The question here is at which biaxial strain in the (0001) plane the in-plane stress of GaN (wurtzite) reaches -2.94 GPa, within 0.60 GPa. Calculations with Tersoff in LAMMPS are used to answer it. Calculations are available only at the following settings: -1.5, -0.75, +0.75 and +1.5 %.

We begin at +0.75 % and obtain 3.12 GPa.
The value so far is too high. Since more stretching needs more tensile stress, the next setting to try is -0.75 %, which gives -3.22 GPa.
With -3.22 GPa at -0.75 %, the target of -2.94 GPa is met, and the search ends after two runs.